**Selecting from crystals that contain selenium by maximum zone-centre phonon frequency without LO shift**

This brief records a search among 13 crystals that contain selenium for a maximum zone-centre phonon frequency without LO shift of 161 cm⁻¹ (tolerance 10 cm⁻¹). Each candidate is calculated in turn with UPET at the PET-OMAD-S level.

Known values of mean atomic mass for the candidates are listed in the following table.

| candidate | mean atomic mass (u) |
|---|---|
| Hg5Te4Se (R3m) | 159.2 |
| AuBiSe2 (P3m1) | 141.0 |
| IrAsSe (P2_13) | 115.4 |
| Zn3Be2Te3Se2 (R3m) | 75.5 |
| Hg3SeS2 (Imm2) | 124.1 |
| LiBSe2 (P3m1) | 43.9 |
| Zn2HgSe3 (Imm2) | 94.7 |
| Pb3TeSe2 (P-3m1) | 151.2 |
| Li2NbSbSe6 (R-3) | 70.2 |
| In4Cu2AsPSe4 (C222) | 84.0 |
| Mg2Zn3SeS4 (R3m) | 45.2 |
| CdCu2SnSe4 (I-42m) | 84.3 |
| PdSeS (Pca2_1) | 72.5 |

Previous calculations on crystals that contain selenium show that a lower maximum zone-centre phonon frequency without LO shift is mostly found together with a higher mean atomic mass. The next candidate is chosen with this in mind. The search starts with In4Cu2AsPSe4, and the result is 312 cm⁻¹. The last value being too high, IrAsSe follows, with a higher mean atomic mass of 115.4 u. It returns 268 cm⁻¹. The result is too high, so a crystal with a higher mean atomic mass is taken next: AuBiSe2, with a mean atomic mass of 141.0 u. It gives 163 cm⁻¹. This is the crystal that was sought, and the search ends here.